The question is at which share of Se replaced by S the volume per atom of Zn2TeSe (P-4m2) reaches 25.414 Å³, within 0.070 Å³. I answer it with Stillinger-Weber calculations in LAMMPS 22 Jul 2025. The protocol allows runs at 0, 25, 50, 75 and 100 % and at no other settings.

I start at 75 %. The result is 24.566 Å³. This is too low. With only one run, I cannot tell which way to go, so I try 50 % next. It gives 24.923 Å³. Drawing a straight line through the last two runs puts the target at roughly 16 %. I take 25 %, the nearest available, and get 25.273 Å³. The last change was correct in direction but insufficient. The run at 0 % gives 25.643 Å³. I stop here with no setting inside the tolerance. The results for the adjacent settings 0 % and 25 % lie on either side of 25.414 Å³. Of these, 25 % comes closer, at 25.273 Å³. Interpolating linearly between them, I would expect the target at about 15 %.